Search log for BaTiO3 (cubic perovskite): which biaxial strain in the (001) plane gives a maximum zone-centre phonon frequency without LO shift of 517.01 cm⁻¹, with a tolerance of 5.00 cm⁻¹? Each point is a PBEsol calculation in VASP 6.6.1. Runs can be done at -4.5, -3, -1.5 and 0 % only.

First run at 0 %: 464.23 cm⁻¹.

Since the opening run already used the extreme setting and fell short, the search can only move one way from here. Running -3 % next: 515.71 cm⁻¹. That is within tolerance, so the search stops here.